The aim is to identify, among 13 crystals of space group R-3c, a crystal whose minimum direct gap is 1.86 eV within 0.20 eV. Calculations with HSE06@PBE in GPAW 26.7.0 are performed on one candidate at a time. The atomic positions and cell shapes were taken from earlier relaxations carried out with PBEsol.

The mean atomic mass of each candidate is already known and is listed in the following table.

| candidate | mean atomic mass (u) |
|---|---|
| NaNO3 | 17.0 |
| Zn3AgSbO6 | 47.4 |
| LiPO3 | 17.2 |
| AlGaS3 | 38.6 |
| LaAlO3 | 42.8 |
| AlInS3 | 47.6 |
| ZnSiO3 | 28.3 |
| GaBr3 | 77.4 |
| CaSe3C | 57.8 |
| LiAsO3 | 26.0 |
| LiTaO3 | 47.2 |
| Al2Se3 | 58.2 |
| TeO3 | 43.9 |

In crystals of space group R-3c, a higher mean atomic mass has usually been associated with a smaller minimum direct gap. This observation, limited to crystals of space group R-3c, guides the order in which candidates are examined.

The first candidate is LaAlO3, and its minimum direct gap comes out at 5.99 eV.

This result is too high, so a crystal with a higher mean atomic mass is taken next: GaBr3, whose mean atomic mass is 77.4 u. It gives 1.59 eV.

As the result is too low, CaSe3C is chosen next, its mean atomic mass of 57.8 u being lower. It produces 1.97 eV.

With this value the search is complete, as this crystal meets the requirement.